### Finding the pressure that gives Na2AsPH8O10 (Pm) its target minimum direct gap

This memo tracks a search: for Na2AsPH8O10 (Pm), what pressure brings the minimum direct gap to 5.21 eV within 0.02 eV? Each run uses revPBE in Quantum ESPRESSO 7.5. The geometries were taken as relaxed with r2SCAN, a different method from the one used for these results. Keep in mind that the calculations can only be done at 0, 3, 6 and 9 GPa.

The first run, at 6 GPa, gives 5.08 eV. Since the result is too low and a single run gives no direction, we add a run at 0 GPa, which gives 4.72 eV. The straight line through the two most recent runs hits the target around 8.2 GPa. At 9 GPa, the nearest available setting, we get 5.20 eV. Close enough to the target of 5.21 eV, so we are done after three runs.